Looking for the biaxial strain in the (0001) plane that gives Ga2TeSe (P-3m1) the wanted band gap

Goal for Ga2TeSe (P-3m1): find the biaxial strain in the (0001) plane at which its band gap reaches 0.50 eV, within 0.02 eV. We calculate this with PBE+D3 in VASP. The crystal structures were relaxed beforehand with PBE+D3(BJ). The available settings are limited to -2, -1, 0 and +1 %, and the answer must be sought among these.

Starting point 0 %, result 0.38 eV. Below target. A second run at -2 % should show the direction. It gives 0.57 eV.

The linear estimate says about -1.3 %. We ran the nearest available setting, -1 %, and got 0.50 eV. That matches 0.50 eV within the tolerance. Search finished.

All runs so far, in the order we ran them:

| strain (%) | band gap (eV) |
|---|---|
| 0 | 0.38 |
| -2 | 0.57 |
| -1 | 0.50 |